Crystals that contain oxygen: selection by mean nearest-neighbour distance

Task: find which of 11 crystals that contain oxygen has a mean nearest-neighbour distance of 2.022 Å, within 0.009 Å. The mean nearest-neighbour distance is calculated for one candidate at a time with r2SCAN in VASP. The table below gives the mean atomic mass of every candidate, known in advance.

<table>
<tr><th>candidate</th><th>structure</th><th>mean atomic mass (u)</th></tr>
<tr><td>HfWO5</td><td>Pmma</td><td>63.2</td></tr>
<tr><td>MgZnO2</td><td>P-4m2</td><td>30.4</td></tr>
<tr><td>Ag3Bi2SbO6</td><td>P-3m1</td><td>79.9</td></tr>
<tr><td>CdCu4O5</td><td>I-4m2</td><td>44.7</td></tr>
<tr><td>HfTa3O8</td><td>C2/m</td><td>70.8</td></tr>
<tr><td>SiGeAs2O</td><td>P2_1</td><td>53.3</td></tr>
<tr><td>Sr2WTeO8</td><td>I-4</td><td>51.2</td></tr>
<tr><td>NbInAg2O5</td><td>P4mm</td><td>55.9</td></tr>
<tr><td>ZrHfSiGeO8</td><td>P-1</td><td>41.5</td></tr>
<tr><td>LiSiBO4</td><td>I-4</td><td>15.7</td></tr>
<tr><td>CaTeO4</td><td>I4_1/a</td><td>38.6</td></tr>
</table>

Guiding rule, from earlier results for crystals that contain oxygen: the mean atomic mass and the mean nearest-neighbour distance mostly rise together, so a higher mean atomic mass points to a larger mean nearest-neighbour distance.

The first candidate is HfWO5. Its mean nearest-neighbour distance comes out as 1.915 Å. Since the result is below target, HfTa3O8 is chosen for its higher mean atomic mass of 70.8 u. It gives 2.024 Å. The value agrees with 2.022 Å within tolerance, which identifies this crystal as the one being searched for.